Find which of 16 crystals that contain chromium has a Debye temperature within 10.00 K of 556.74 K. Each candidate is calculated in turn, using SevenNet-0 in SevenNet. From earlier calculations, the volumes per atom of the candidates are as follows.

| candidate | volume per atom (Å³) |
|---|---|
| CrMoSi2 (P2_1) | 13.463 |
| HfTiCrN3 (Imm2) | 10.206 |
| VCrB2 (P-1) | 8.748 |
| Cr5W2 (C2/m) | 13.057 |
| CrMoB2 (I4_1md) | 9.433 |
| Cr3Pt2W3 (R32) | 14.576 |
| MnCr2As3 (P-3m1) | 16.090 |
| CrNi2Mo (P4/mmm) | 12.263 |
| ZrNbCrN3 (I4mm) | 10.733 |
| Cr2NiS4 (spinel) | 16.207 |
| NbCr2C3 (P-3m1) | 9.435 |
| TiV2CrO8 (C2/m) | 12.449 |
| CrWMo2N4 (P-3m1) | 9.881 |
| CrMoC2 (P-3m1) | 9.684 |
| Hf2Nb2CrN5 (R3m) | 10.931 |
| Ti5Cr2N7 (C2/m) | 9.413 |

Earlier results suggest that, for crystals that contain chromium, a larger volume per atom usually comes with a lower Debye temperature, so we choose accordingly.

1. The calculation for CrMoSi2, taken first, gives 311.43 K.
2. Below target, so the next candidate has a smaller volume per atom. This is VCrB2, at 8.748 Å³, giving 669.18 K.
3. Linearly, the target corresponds to a volume per atom of about 10.230 Å³. Among the remaining crystals, HfTiCrN3, with 10.206 Å³, is nearest. It gives 481.23 K.
4. The linear estimate for the volume per atom is about 9.620 Å³. The nearest candidate left is CrMoC2 (9.684 Å³), giving 550.14 K.

That is close enough to the target, so this crystal is the answer.